Search over strain along [0001] under uniaxial stress for a given uniaxial stress in AlN (wurtzite)

This section looks for the strain along [0001] under uniaxial stress at which the uniaxial stress of AlN (wurtzite) is 4.20 GPa, within 0.60 GPa. All runs use r2SCAN in VASP. Calculations can be carried out only at the following settings: -1.6, -0.8, +0.8 and +1.6 %.

The search starts at +0.8 %, which gives 2.83 GPa.

It is known that more stretching needs more tensile stress. With the current value too low, the search moves to +1.6 %, and the run returns 5.71 GPa.

No setting meets the tolerance. The target of 4.20 GPa lies between the results for +0.8 % and +1.6 %, which are neighbouring settings, but neither result is close enough. The closest is +0.8 %, with 2.83 GPa. A straight line between the two results reaches the target at about +1.18 %.